Searching crystals that contain gallium for a target density

To find which of 14 crystals that contain gallium reaches a density of 5.6 g/cm³ within 0.2 g/cm³, the candidates are calculated one after another with UPET at the PET-OMAD-S level. The mean atomic mass of every candidate is already known and is listed in the following table.

\begin{tabular}{lrr}
\hline
candidate & structure & mean atomic mass (u) \\
\hline
AlGaBN3 & P3m1 & 25 \\
Ga3In2As4N & R3m & 75 \\
Al2Ga & Immm & 41 \\
Al3Ga3In2N8 & Pm & 39 \\
GaSbAsP & R3m & 74 \\
SrGa2Pt3 & P6/mmm & 135 \\
MgGa3Pt & I4mm & 86 \\
GaCu2BS4 & I-4 & 42 \\
GaAgTe2 & R3m & 108 \\
Y3Ga3In2N8 & Cm & 51 \\
Al2Ga2InSb5 & R3m & 92 \\
GaInN2 & P3m1 & 53 \\
AlGaPN & Pmc2\_1 & 35 \\
Al6GaInAs8 & Imm2 & 59 \\
\hline
\end{tabular}

The choice of candidates was guided by earlier results for crystals that contain gallium, in which a higher mean atomic mass is mostly accompanied by a higher density.

The search starts with AlGaPN, for which the calculation gives 3.9 g/cm³. The value lies below the target, which points to a candidate whose mean atomic mass is higher. For Al6GaInAs8, with 59 u, the result is 4.2 g/cm³. Too low a result leads next to Ga3In2As4N, whose mean atomic mass of 75 u is higher, and the calculation gives 5.6 g/cm³. As this result meets the target within the tolerance, this crystal is the one being looked for, and the search was complete after three runs.